## InAs (zinc blende): adjusting the share of In replaced by Al to set the density

Runs with PBEsol in VASP 6.6.1 were used to locate the share of In replaced by Al at which the density of InAs (zinc blende) equals 5.211 g/cm³ to within 0.090 g/cm³. Only 0, 25, 50, 75 and 100 % are available as settings for the runs.

At 100 %, the first calculation gives 3.691 g/cm³. The opening run was at the limit of the settings and gave too low a value. All other settings are therefore on the same side, and 50 % came next. It returned 4.770 g/cm³.

The straight line through the two most recent points crosses the target at about 30 %. Running at 25 %, the nearest option, gives 5.207 g/cm³. The value is acceptably close to 5.211 g/cm³, so no further runs are needed.